The aim of this search is the biaxial strain in the (001) plane that brings the band gap of CdS (zinc blende) to 2.14 eV within 0.01 eV. All runs use GLLB-SC in GPAW 26.7.0. The crystal structures used here had already been relaxed with PBEsol before I ran these calculations. Runs are possible only at 0, +1.5, +3 and +4.5 %, so the answer has to come from these settings.

At +1.5 % I get 2.24 eV. The value is above the target, and with a single point I cannot tell which way to move. I tried +3 % next and got 2.14 eV. This meets the target within the tolerance, so I concluded the search after two runs.